We search 11 crystals of four elements for a minimum direct gap of 1.345 eV within 0.050 eV, running r2SCAN+rVV10 in VASP 6.6.1 on one candidate after another. A prior rev-vdW-DF2 relaxation fixes the structures used here.

Each candidate's mean atomic mass is already known and appears below.

```
candidate           mean atomic mass (u)
Al3B3AsN5 (Amm2)                    21.5
Pb4TeSe2S (Pm)                     143.3
AuBiNCl (R3m)                      113.9
GeBi2Te2S2 (R3m)                   115.7
AgBiNCl (R3m)                       91.6
Mg2CdPbO4 (P4mm)                    54.0
PtSn2Se2S4 (P-3m1)                  79.9
CuBiNCl (R3m)                       80.5
Ge2SbAsSe5 (P3m1)                   81.9
MgGe2SnO4 (I4mm)                    44.0
AgBiHN (R3m)                        83.0
```

Earlier results for crystals of four elements show that a higher mean atomic mass mostly goes with a smaller minimum direct gap. This guides the choice of the next candidate.

First, PtSn2Se2S4 yields 1.440 eV. Too high. The next choice is AgBiHN, with a higher mean atomic mass of 83.0 u, and it returns 1.342 eV. This crystal meets the target of 1.345 eV, so the search ends after two runs.